# Screening crystals of space group P6_3/mmc for a given bulk modulus

We search 10 crystals of space group P6_3/mmc for a bulk modulus of 36.7 GPa, within 9.0 GPa. Each candidate is calculated in turn with PBEsol in the unnamed plane-wave code. Earlier calculations give the mean nearest-neighbour distance of each candidate. The table lists these values.

```
candidate  mean nearest-neighbour distance (Å)
InCuO2                                  1.9101
WB2                                     1.9321
TlBiS2                                  2.9028
NaLiS2                                  2.4647
CaCd2                                   3.0643
GaCuO2                                  1.8781
AlCuO2                                  1.8654
YCdGe                                   2.8066
LiNbF3                                  1.8709
LuTaN2                                  2.2336
```

The choice follows a trend seen in earlier results for crystals of space group P6_3/mmc. Those with a larger mean nearest-neighbour distance mostly have a lower bulk modulus.

We start with InCuO2. The calculated bulk modulus is 134.7 GPa.

The result is too high. We turn to a larger mean nearest-neighbour distance and choose NaLiS2 (2.4647 Å). It yields 31.9 GPa.

This crystal meets the target of 36.7 GPa. No more candidates need testing.